**The Fermi velocity of YSi (Cmcm) and the biaxial strain in the (100) plane needed to hit the target**

My goal was a Fermi velocity of 4.275 ×10⁵ m/s for YSi (Cmcm), within 0.020 ×10⁵ m/s, by adjusting the biaxial strain in the (100) plane. I did the calculations in VASP 6.6.1 at the PBE level. Runs are possible only at -2.4, -1.2, 0, +1.2 and +2.4 %.

At 0 %, the first result was 4.317 ×10⁵ m/s. That is too high, and from one run I couldn't tell which way to go, so I tried -2.4 % next. It gave 4.469 ×10⁵ m/s. Following a straight line through the last two results, I expected the target near +0.7 %. So I tried +1.2 %, the nearest setting, and got 4.201 ×10⁵ m/s. I could not find a setting within the tolerance. The target, 4.275 ×10⁵ m/s, lies between what I got for 0 % and for +1.2 %, which are next to each other in the list. 0 % is closer, with 4.317 ×10⁵ m/s, and linear interpolation suggests the target would be reached near +0.4 %.